**Searching crystals of three elements for a set longitudinal speed of sound**

Of 13 crystals of three elements, we looked for one with a longitudinal speed of sound of 3.71 km/s to within 0.20 km/s, calculating the longitudinal speed of sound with PBEsol in the unnamed plane-wave code for one candidate at a time.

Earlier calculations had given the volume per atom for every candidate, as listed below.

| candidate | structure | volume per atom (Å³) |
|---|---|---|
| Cu2AgAu | I4/mmm | 14.11 |
| In2CuAg | Pmm2 | 18.65 |
| ScAl3O6 | R-3 | 9.82 |
| Ge2TeSe | Pm | 24.32 |
| Ga3InN4 | I4/mmm | 10.28 |
| NaCrS2 | R-3m | 17.37 |
| AlFe6Ge2 | P-62m | 11.81 |
| Gd2BiN | P4/nmm | 23.29 |
| Ta3WN4 | P-6m2 | 10.47 |
| In2Se2S | P1 | 27.42 |
| LaSi2Ge2 | P-3m1 | 21.05 |
| ThRu3B2 | P6/mmm | 13.24 |
| AlInP2 | R3m | 22.81 |

In earlier results for crystals of three elements, the longitudinal speed of sound was mostly lower when the volume per atom was larger. The candidates were chosen with this in mind.

1. The longitudinal speed of sound of Cu2AgAu, the first candidate, was 4.02 km/s.
2. The result was above the target, so NaCrS2 came next, at a larger volume per atom of 17.37 Å³. It gave 5.94 km/s.
3. NaCrS2 did not follow the rule of thumb, and its result moved away from the target. The volume per atom was clearly not all that mattered, and we kept going. Since the result was too high, we chose Ge2TeSe, with a larger volume per atom of 24.32 Å³. It gave 3.76 km/s.

That matched the target of 3.71 km/s, so the search stopped after three runs.